Which of 10 crystals that contain phosphorus has a density of 5.8 g/cm³, within 0.1 g/cm³? We answer this by calculating the density of one candidate after another with PBE in the unnamed plane-wave code.

The table below gives the known mean atomic mass for every candidate.

| candidate | mean atomic mass (u) |
|---|---|
| Na2P3 (R-3m) | 27.78 |
| As2P3 (P-3m1) | 48.55 |
| Al2GaP3 (P31m) | 36.10 |
| GaP (P6/mmm) | 50.35 |
| Si3P4 (I4_1/amd) | 29.74 |
| AlP2 (I4/mmm) | 29.64 |
| Mo3P2 (R-3c) | 69.96 |
| Cu3P2 (R-3m) | 50.52 |
| Si2P3 (P-3m1) | 29.82 |
| AlP5 (P-62m) | 30.31 |

Among crystals that contain phosphorus, a higher mean atomic mass mostly goes with a higher density, according to earlier results. The search uses this trend.

AlP2 is calculated first and gives a density of 2.6 g/cm³.

Being below the target, the result calls for a higher mean atomic mass. The next candidate, Cu3P2 at 50.52 u, gives 5.8 g/cm³.

The search is thus complete after two runs, with this crystal as the result.